This section searches for the share of Mn replaced by Fe at which MnCoP (P-62m) has a volume per atom of 10.859 Å³, within 0.020 Å³. The runs use PBEsol in VASP 6.6.1. At present, the runs are limited to 0, 33.3, 66.7 and 100 %.

The first run, at 66.7 %, gives 10.616 Å³.

Too low so far. A single point cannot tell which way the value moves, so another run is made at 100 %, giving 10.504 Å³.

The last step went the wrong way, so the next run is on the other side, at 0 %. It gives 10.850 Å³.

With the target of 10.859 Å³ met within the tolerance, the search ends.